Search over number of layers for a wanted minimum direct gap in ZnCl2 (R-3m)

Runs with LDA in Quantum ESPRESSO 7.5 are to find the number of layers at which the minimum direct gap of ZnCl2 (R-3m) is 3.965 eV, within 0.020 eV. Relaxation of the structures was done earlier, with rev-vdW-DF2. Choice of setting is restricted to 1, 2, 3 and 4 layers.

Start at 1 layer, giving 4.319 eV. Too high at the first run, which used the outermost setting. The next run therefore uses 3 layers and gives 4.015 eV. The step went the right way but not far enough. 4 layers gives 3.967 eV. This is within tolerance, and the search ends after three runs.